A search was undertaken among 9 crystals of 5 elements for a band gap of 2.1 eV, within 0.1 eV. Candidates are treated individually, with r2SCAN in VASP 6.6.1. All calculations start from structures that had previously been relaxed with PBEsol. The known values of mean atomic mass for the candidates are collected in the table below.

| candidate | mean atomic mass (u) |
|---|---|
| Lu2TaNbSi4O16 (P-4m2) | 41 |
| Al5Ga2InAs6P2 (Pm) | 56 |
| LiZnPTeSe3 (P1) | 67 |
| Ba4ZrHfTi2O12 (I4/mmm) | 55 |
| AlGa2In3Sb3As3 (P31m) | 92 |
| KCaNbPbO6 (F-43m) | 48 |
| Cr3Ag2TeSe5S (P31m) | 77 |
| ZnCdGeSnO6 (R3) | 47 |
| ScTiAlBiO6 (R3) | 42 |

Earlier results for crystals of 5 elements show that those with a higher mean atomic mass mostly have a smaller band gap, and this guides the choice of candidates. The search started from Al5Ga2InAs6P2, for which the calculated band gap is 1.6 eV. The result lies below the target. Accordingly, KCaNbPbO6 was selected, whose mean atomic mass of 48 u is lower. Its calculation yielded 2.1 eV. This identifies the crystal sought, and no further candidates need to be examined.